The aim is to determine the pressure at which the Poisson's ratio of CaMg2Bi2 (P-3m1) reaches 0.263 to within 0.002. The question is addressed through calculations with PBEsol in VASP 6.6.1. Runs were possible at 0, 1, 2 and 4 GPa only, and the discussion below is confined to these settings.

At 0 GPa, the initial calculation yields a value of 0.240. With the initial run placed at the end of the range and its result lying below the target, every remaining candidate setting lies on a single side. Of these, 2 GPa is taken next, and it gives 0.262. With this result, the target of 0.263 is met within the tolerance, and the search concludes after two runs.